# Finding the share of Se replaced by S that gives WMoSe4 (single layer) a desired band gap

We want to find the share of Se replaced by S at which WMoSe4 (single layer) has a band gap of 2.179 eV, to within 0.010 eV, using HSE06@PBE calculations in GPAW. All structures were first relaxed with r2SCAN and then used as they were. Calculations are available only at the following settings: 0, 37.5, 62.5, 75 and 100 %.

We begin at 0 % and obtain 1.924 eV. The opening run was placed at the edge of the range of settings. Its result fell short of the target, which leaves only the settings on one side to explore. Moving to 37.5 % gives 2.036 eV. From a linear estimate based on the last two runs, the target should be reached near 85 %. The closest setting we can use is 75 %, and it yields 2.153 eV. That moved in the right direction without reaching the target. A run further on, at 100 %, gives 2.203 eV. The search ends without a match. The target of 2.179 eV lies between the results for 75 % and 100 %, two neighbouring settings, yet neither is close enough. Of the two, 100 % comes nearest, with 2.203 eV. Interpolating linearly between them places the target at roughly 88 %.

For reference, all of the runs discussed so far are collected in the following table in the order in which they were made.

| share replaced (%) | band gap (eV) |
|---|---|
| 0 | 1.924 |
| 37.5 | 2.036 |
| 75 | 2.153 |
| 100 | 2.203 |